Question: which of 8 crystals that contain zirconium has a band gap of 2.30 eV, within 0.09 eV? The band gap is calculated for one candidate at a time, with LDA in CP2K. Before these calculations, all structures had been relaxed using PBEsol.

Known mean atomic masses of the candidates:

```
candidate          mean atomic mass (u)
Zr3CN2 (P-3m1)                    52.28
ZrS2 (P2_1/c)                     51.78
ZrTiO4 (P-4m2)                    33.85
Zr3CN (R-3)                       59.94
Zr2CN (P4/mmm)                    52.12
ZrCo2Si2 (I4/mmm)                 53.05
ZrTiPb2O6 (Amm2)                  64.95
Zr3N2O3 (Cmc2_1)                  43.71
```

Choice of candidate uses a trend from earlier results: among crystals that contain zirconium, those with a higher mean atomic mass mostly have a smaller band gap.

Beginning with ZrCo2Si2 gives 0.00 eV.

To bring the value up, ZrTiO4 is chosen (mean atomic mass 33.85 u, lower). Result: 2.29 eV.

That matches. Search done after two runs.